## Screening tin-doped crystals that contain sulfur by substitution energy

Which of these 16 tin-doped crystals that contain sulfur has a substitution energy of 2.99 eV, to within 0.20 eV? We find out by calculating candidates one after another with PBEsol in the unnamed code.

Here is the change in volume per atom of each candidate, taken from earlier calculations:

<table>
<tr><th>candidate</th><th>crystal structure</th><th>defect</th><th>change in volume (%)</th></tr>
<tr><td>InAg2BiS4</td><td>Pmn2_1</td><td>Sn-doped, cell of 32 atoms</td><td>−0.498</td></tr>
<tr><td>ScTlS2</td><td>P6_3/mmc</td><td>Sn-doped, +1% biaxial strain in the (0001) plane, cell of 32 atoms</td><td>0.371</td></tr>
<tr><td>Ti3SeS2</td><td>Cm</td><td>Sn-doped, cell of 36 atoms</td><td>2.723</td></tr>
<tr><td>SiS2</td><td>I-42d</td><td>Sn-doped, cell of 48 atoms</td><td>1.727</td></tr>
<tr><td>TiS</td><td>NiAs type</td><td>Sn-doped, cell of 36 atoms</td><td>3.305</td></tr>
<tr><td>AlAgS2</td><td>P3m1</td><td>Sn-doped, cell of 36 atoms</td><td>2.417</td></tr>
<tr><td>AlCu2BS4</td><td>I-4</td><td>Sn-doped, cell of 32 atoms</td><td>2.761</td></tr>
<tr><td>SrAlGaS4</td><td>P4/nbm</td><td>Sn-doped, cell of 28 atoms</td><td>1.298</td></tr>
<tr><td>ZnS</td><td>zinc blende</td><td>Sn-doped, cell of 32 atoms</td><td>3.552</td></tr>
<tr><td>Ga2Ag2TeS3</td><td>C2</td><td>Sn-doped, cell of 32 atoms</td><td>2.231</td></tr>
<tr><td>Pb2SeS</td><td>P4/mmm</td><td>Sn-doped, cell of 32 atoms</td><td>−0.203</td></tr>
<tr><td>Cu2SiS3</td><td>Cc</td><td>Sn-doped, cell of 36 atoms</td><td>2.349</td></tr>
<tr><td>CuAsS</td><td>Pnma</td><td>Sn-doped, cell of 48 atoms</td><td>0.863</td></tr>
<tr><td>Ag2GeS3</td><td>Cmc2_1</td><td>Sn-doped, cell of 36 atoms</td><td>1.496</td></tr>
<tr><td>CdS</td><td>wurtzite</td><td>Sn-doped, cell of 48 atoms</td><td>1.227</td></tr>
<tr><td>FeAsS</td><td>P2_1/c</td><td>Sn-doped, cell of 36 atoms</td><td>1.488</td></tr>
</table>

The choice is guided by earlier results for tin-doped crystals that contain sulfur, where a larger change in volume per atom usually came with a higher substitution energy. First up is Sn-doped FeAsS, with a substitution energy of 1.16 eV. Below target, so on to Sn-doped AlCu2BS4, where the change in volume per atom is larger (2.761 %). It gives 2.92 eV. That matches the target of 2.99 eV, and the search ends with this crystal.